## Progress on adjusting biaxial strain in the (001) plane to bring the density of AlInAs2 (P-4m2) to a target value

At which biaxial strain in the (001) plane does AlInAs2 (P-4m2) reach a density of 4.73 g/cm³, within 0.01 g/cm³? We settle this with PBEsol calculations done in Quantum ESPRESSO 7.5. The calculations can be done at -1, 0, +1 and +2 % and at no other settings.

A first run at 0 % yields 4.78 g/cm³. Our current value was too high. Physics helps here: stretching a crystal usually lowers its density. That fixes the side of the next setting, +1 %, and the run there gave 4.74 g/cm³. This result is inside the tolerance, so the search is complete.